From a set of 15 crystals that contain selenium, a crystal with an effective hole mass of 0.760 mₑ, allowing a deviation of 0.030 mₑ, is to be found. Each candidate is calculated individually in VASP at the LDA level. The geometries are those obtained from an earlier relaxation with r2SCAN+D3(BJ).

The following table lists the band gap of every candidate, as known from earlier calculations.

```
candidate,structure,band gap (eV)
BiSbTe2Se,Cm,0.396
Al5Ga3Te3Se3S2,Pm,0.876
Bi4Te2Se3S,Pm,0.705
Al5Ga2InTe3Se5,Pm,0.802
Zr2Se3S,Cm,0.334
GaSe,P6_3mc,0.732
WMoSeS3,Cm,0.894
WSeS,P-3m1,0.787
Bi4Te2SeS3,Pm,0.891
GaIn2Se3,P1,0.343
Al4Ga2In2Te3Se5,Pm,0.716
In3TeSeS,Cm,0.364
AgBiP2Se6,R-3,1.174
Al8Te3Se3S2,Pm,0.866
Ga4TeSe3,Cm,0.529
```

Among crystals that contain selenium, earlier results show that the effective hole mass is mostly larger where the band gap is larger. The candidates are chosen with this in mind.

The first candidate is BiSbTe2Se, for which an effective hole mass of 0.334 mₑ is obtained. This result is below the target, so a crystal with a larger band gap is taken next: Bi4Te2Se3S, whose band gap is 0.705 eV. It gives 0.593 mₑ. Drawing a straight line through the last two points, the target should sit near a band gap of 0.904 eV. WMoSeS3 is nearest among those left, with 0.894 eV, and comes out at 0.771 mₑ. The search ends here, since this crystal reaches the target of 0.760 mₑ within the tolerance after three runs.